### Setting the volume per atom of Zn2Sn3O8 (C2/m): a search over pressure

Target: a volume per atom of 12.51 Å³ for Zn2Sn3O8 (C2/m), within 0.02 Å³. Variable: pressure. Method: PBE+D3(BJ) in CP2K. Runs are available only at 0, 1.5, 3 and 4.5 GPa.

The first run, at 0 GPa, gives 12.85 Å³. The result so far is too high, and pressure lowers the volume per atom. This points to 1.5 GPa, which gives 12.68 Å³. A straight line through the last two runs reaches the target at about 3.0 GPa. The nearest available setting, 3 GPa, gives 12.52 Å³. The target was 12.51 Å³. This result is within tolerance, and the search stops here.